Ta2O5 (Pbam): adjusting the share of Ta replaced by Nb to match a given lattice parameter a

In this exercise we ask at which share of Ta replaced by Nb the lattice parameter a of Ta2O5 (Pbam) reaches 5.585 Å, within 0.002 Å. We answer it with LDA calculations in the unnamed code. For this exercise, a calculation can be done at 0, 25, 50, 75 and 100 %, but not in between or beyond these values.

Our first try is at 75 %, and it comes out at 5.594 Å. The value is above the target, but a single run does not show the direction. A second run at 100 % gives 5.584 Å. That is within the tolerance of the target, so no further runs are needed. For the record, interpolation between the runs puts exactly 5.585 Å at roughly 97.5 %.